For Ga2InAs2P (Imm2), a lattice parameter c of 4.182 Å is wanted, with a tolerance of 0.010 Å. The share of As replaced by Sb is changed from run to run, and the lattice parameter c is calculated each time with LDA in CP2K 2026.2. The choice of settings is limited, since a run can be set up only at 0, 25, 50, 75 and 100 %.

At 25 %, the first run gives 4.075 Å. So far the value is too low. One run is not enough to show which way to go, so the calculation is repeated at 0 %, giving 4.021 Å. By a linear estimate through the last two points, about 75 % would be needed. The run is therefore made at 75 %, the nearest available setting, and gives 4.181 Å. The required accuracy has been reached, and the search is finished with three runs.